I wanted to find the biaxial strain in the (010) plane at which TiAlCoIr (Pmmm) has a density of states near the Fermi level of 0.64 states/eV per atom, give or take 0.01 states/eV per atom, and used PBE in FLEUR MaX-R8.1 to get there. My runs are limited to -2, -1, 0 and +1 %, with nothing in between.

At 0 % the first calculation gives 0.54 states/eV per atom. The value is below the target, and with a single point I can't tell the direction, so I tried +1 % next, which gives 0.50 states/eV per atom. From a linear estimate on the last two runs, the target should be at about -2.5 %. I went with -2 %, the nearest option, and it gives 0.64 states/eV per atom. Since this is within the tolerance, I ended the search here.